Which share of Si replaced by Ge brings SiO2 (P6_322) to the set band gap

The question is at which share of Si replaced by Ge the band gap of SiO2 (P6_322) comes to 3.99 eV, within 0.10 eV. It is settled by PBE calculations run in GPAW 26.7.0. The settings open to us are limited to 0, 25, 50, 75 and 100 %.

At 0 % the result is 5.39 eV. Since the first run was at the end of the range and already came out too high, the search can move in one direction only. 25 % gives 4.40 eV. Right direction, but too short a step. Going further, to 50 %, gives 4.02 eV. The search ends with this run, as the result lies within the tolerance.